At what biaxial strain in the (100) plane does the strain normal to the plane of MgZn3O4 (Cm) reach −2.684 %, within 0.300 %? Calculations with r2SCAN in the unnamed code were used to find out. Calculations are available only at the following settings: -2.4, -1.2, +1.2 and +2.4 %.

The first run, at −2.4 %, gives 2.389 %. The value so far is too high. Since a crystal that is stretched in a plane usually gets thinner across it, the next setting to try is −1.2 %, which gives 1.228 %. From the last two runs, a linear estimate places the target at about +2.8 %. At +2.4 %, the closest available setting, the result is −2.797 %. That is close enough to the target of −2.684 %, and the search ends.